## Finding a suitable elastic constant C33 among crystals of two elements

We ask which of 17 crystals of two elements has an elastic constant C33 of 436.3 GPa, within 10.0 GPa. The elastic constant C33 is calculated with PET-OMAD-S in UPET 0.3.1, one candidate at a time. Each candidate's volume per atom is known from earlier calculations. These values are shown below.

| candidate | volume per atom (Å³) |
|---|---|
| LiAu2 (CdI2 type) | 15.685 |
| PdS (P4_2/mmc) | 18.347 |
| BeO (P4_2/mnm) | 7.149 |
| Mg2Ag (P6_3/mmc) | 20.183 |
| TaMo2 (I4/mmm) | 16.010 |
| AgPt (P4/mmm) | 15.655 |
| Mg4Sc (I4/m) | 22.624 |
| ScZn2 (I4/mmm) | 16.455 |
| AgMo (P4/nmm) | 16.180 |
| VSi2 (P6_222) | 12.447 |
| Zn2Bi (P6_3/mmc) | 20.895 |
| AgW4 (I4/m) | 15.950 |
| Si9C (I-4) | 17.525 |
| Hf2Cd (I4/mmm) | 20.948 |
| SnTe (R3m) | 30.963 |
| Sb2Se (I4_1/amd) | 27.860 |
| TiW2 (I4/mmm) | 15.668 |

Earlier results give a useful pointer here: among crystals of two elements, those with a larger volume per atom tend, in most cases, to have a lower elastic constant C33.

The first candidate is Hf2Cd, and its elastic constant C33 comes out as 120.6 GPa. This is too low, so a crystal with a smaller volume per atom is chosen next: BeO, with a volume per atom of 7.149 Å³. It gives 429.9 GPa. Since this result falls within the tolerance, this is the crystal that was sought, found after two runs.